The search runs over 11 crystals that contain indium. The target effective hole mass is 0.25 mₑ, within 0.03 mₑ. One candidate at a time gets an r2SCAN calculation in VASP. From earlier calculations, we already know the minimum direct gap of each candidate. Here they are.

| candidate | minimum direct gap (eV) |
|---|---|
| TiInAu (half-Heusler) | 0.953 |
| In2BN3 (P6_3mc) | 0.685 |
| Al2InBP4 (Cm) | 0.750 |
| LuInO3 (R-3c) | 1.908 |
| ScAlIn2O6 (R3) | 3.226 |
| Ga5In2As7 (Cm) | 0.511 |
| Al3InP4 (Amm2) | 1.800 |
| TaInPb2O6 (I4/m) | 2.872 |
| Al4GaInAs6 (C222) | 1.715 |
| In5AsP4 (I-4m2) | 0.815 |
| GaInTeSe (Ima2) | 0.751 |

Among crystals that contain indium, earlier results link the two properties. A larger minimum direct gap mostly comes with a larger effective hole mass. That guides the next choice.

We calculate TaInPb2O6 first and get 1.00 mₑ.

Too high. We move to Al4GaInAs6, whose minimum direct gap is smaller at 1.715 eV. That gives 0.23 mₑ.

This meets 0.25 mₑ within the tolerance. So the search has found its crystal.